Calculations with PBEsol in VASP are used to find the pressure that brings the volume per atom of LuPO4 (I4_1/amd) to 10.70 Å³, within 0.05 Å³. Calculations are available only at the following settings: 0, 5, 10 and 15 GPa.

Starting at 0 GPa, the value comes out as 11.45 Å³. The result is too high, and because pressure lowers the volume per atom, the next setting is 5 GPa. It yields 11.11 Å³. The last two runs, joined by a straight line, meet the target at about 11.0 GPa. The run at 10 GPa, the nearest available, gives 10.83 Å³. Moving further in the same direction, the run at 15 GPa gives 10.59 Å³. The search ends without a setting that meets the target. The settings 10 GPa and 15 GPa are adjacent, and their results enclose 10.70 Å³, yet both lie outside the tolerance. Of the two, 15 GPa comes closest with 10.59 Å³. Interpolating linearly gives about 12.7 GPa.